To find the biaxial strain in the (001) plane at which YS (rock salt) has an electron–phonon coupling constant of 0.810, within 0.010, a series of r2SCAN calculations was run in the unnamed plane-wave code. Runs can be performed at -1.6, -0.8, 0, +0.8 and +1.6 %, and at no settings in between.

At −1.6 %, the first calculation gives a value of 0.678. The opening run sat at one end of the available settings, and the value it produced was too low. The remaining candidates all lie on one side, so 0 % comes next. Its result is 0.742.

From the last two runs, a linear estimate puts the target at about +1.70 %. The closest setting available is +1.6 %, and there the result is 0.929. According to a straight line through the previous two runs, the target lies at about +0.58 %. At +0.8 %, the setting closest to this, the calculation gives 0.811. This is within the tolerance of the target, so the search ends here.

For reference, the runs described so far are listed below in the order of calculation.

```
strain (%)  electron–phonon coupling λ
−1.6                             0.678
0                                0.742
1.6                              0.929
0.8                              0.811
```